### Dependence of the volume per atom of AlAuTe2 (P3m1) on biaxial strain in the (0001) plane

To locate the biaxial strain in the (0001) plane that brings the volume per atom of AlAuTe2 (P3m1) to 29.75 Å³ (tolerance 0.06 Å³), we carried out a series of PBEsol calculations with the unnamed plane-wave code. Calculations are available only at the following settings: -3.6, -2.4, -1.2 and 0 %.

The search started at 0 % with a result of 30.23 Å³.

Because stretching a crystal usually gives it more volume, a value that is too high indicates on which side the target lies. The next run was therefore made at -2.4 % and yielded 29.38 Å³.

A straight line through the last two runs reaches the target at about -1.4 %. The nearest available setting, -1.2 %, gives 29.79 Å³.

This lies within the tolerance of the target value, and the search therefore stops here.